**Which biaxial strain in the (10-10) plane gives In6As5N (P31m) the wanted in-plane stress**

Runs with GFN1-xTB in tblite were used to locate the biaxial strain in the (10-10) plane at which the in-plane stress of In6As5N (P31m) equals 0.586 GPa to within 0.080 GPa. Runs are restricted to the following settings: -1, -0.5, +0.5 and +1 %.

The first run, at -1 %, gives -0.744 GPa. So far the value is too low. The next setting follows from the fact that more stretching needs more tensile stress, which points to -0.5 %. Its result is -0.372 GPa.

A straight line through the last two runs reaches the target at about +0.79 %. The nearest available setting is +1 %, which gives 0.802 GPa. A linear estimate from the last two points puts the target near +0.72 %. The closest setting that can be run is +0.5 %, and it gives 0.398 GPa. No available setting hits 0.586 GPa within the tolerance. The target falls between +0.5 % and +1 %, and of these +0.5 % comes closest with 0.398 GPa. Linear interpolation between them puts the target at roughly +0.73 %.